Calculations with PBE in VASP determine the biaxial strain in the (0001) plane that brings the volume per atom of TiMoN2 (P-3m1) to 10.049 Å³ within 0.010 Å³. Of all settings, only 0, +0.5, +1 and +1.5 % can be used for runs.

At +1.5 %: 10.129 Å³.

As stretching a crystal usually gives it more volume, a value that is too high points to +1 %. That run gives 10.053 Å³. The search is complete after two runs, as this result lies within tolerance.